The aim here is to find the strain along [001] under uniaxial stress at which Al2Ga2InN5 (Cm) has a minimum direct gap of 1.601 eV to within 0.005 eV. We address this with LDA in CP2K. The geometries used throughout were relaxed beforehand with PBEsol, a different method from the one used for the properties. Runs are available at 0, +0.8, +1.6 and +2.4 % and at no other settings.

At +0.8 %, the starting point, the result is 1.634 eV. The result is above the target, but from one run the direction to take is unclear. A run at +2.4 % gives 1.561 eV. The linear estimate based on the last two runs is about +1.52 %. Running at +1.6 %, the nearest setting on offer, gives 1.598 eV. This is close enough to 1.601 eV to satisfy the tolerance, and the search stops at this point.